Which of 9 crystals that contain barium reaches a Young's modulus of 275 GPa, within 9 GPa? We answer this with LDA in VASP, calculating one candidate at a time.

From earlier calculations, the formation energy of every candidate is known:

| candidate | structure | formation energy (eV/atom) |
|---|---|---|
| Ba2HfPbO6 | P4/mmm | -2.93 |
| BaSrTi2O6 | Fm-3m | -3.56 |
| Ba2TiSnO6 | Fm-3m | -3.07 |
| BaZr2PbO6 | Pmm2 | -3.26 |
| BaSrHf2O6 | Fm-3m | -3.78 |
| BaLiTeF | P4/nmm | -2.47 |
| BaSrZr2O6 | Fm-3m | -3.67 |
| CsBa2PCl2 | P-6m2 | -1.82 |
| BaCaLi2H6 | Fm-3m | -0.65 |

This trend holds for crystals that contain barium in earlier results: as the formation energy gets higher, the Young's modulus mostly gets lower. It guides which candidate comes next. First, we calculate Ba2HfPbO6 and obtain 230 GPa. To raise the value, the next candidate is BaZr2PbO6, with a lower formation energy of -3.26 eV/atom. It gives 197 GPa. Contrary to the rule of thumb, BaZr2PbO6 moves the result away from the target, so the formation energy does not tell the whole story. Since the value is too low, we move to a lower formation energy and calculate BaSrHf2O6 (-3.78 eV/atom), which yields 283 GPa. This is the crystal the search looks for, so the search stops.